### Screening crystals of space group Cm for a wanted effective electron mass

Using GLLB-SC in GPAW, we calculate the effective electron mass of 12 crystals of space group Cm one by one until one comes within 0.020 mₑ of 0.345 mₑ. The crystal structures had been relaxed with PBE+D3(BJ) before these calculations.

Here is the band gap of each candidate, taken from earlier calculations.

| candidate | band gap (eV) |
|---|---|
| Bi2Sb2Te4SeS | 0.7 |
| Bi3SbTe4Se2 | 0.7 |
| PtSn2Se4S2 | 0.5 |
| Cd3HgBr3Cl5 | 4.1 |
| As4P3Br3 | 0.9 |
| Ga2TeSe | 1.3 |
| GaInTeSe | 0.8 |
| Sb4Te4SeS | 0.5 |
| Mo4Te3S5 | 0.9 |
| W3Se2S4 | 1.4 |
| Ga4N3Cl3 | 3.8 |
| MgPbBr2Cl2 | 5.0 |

The choice is guided by a trend seen in earlier results for crystals of space group Cm: the ones with a larger band gap mostly have a larger effective electron mass. First up is MgPbBr2Cl2, with an effective electron mass of 1.223 mₑ. The result is above the target, so we move to a smaller band gap and try PtSn2Se4S2, at 0.5 eV. It gives 0.351 mₑ. This is close enough to the target of 0.345 mₑ, so the search ends with this crystal after two runs.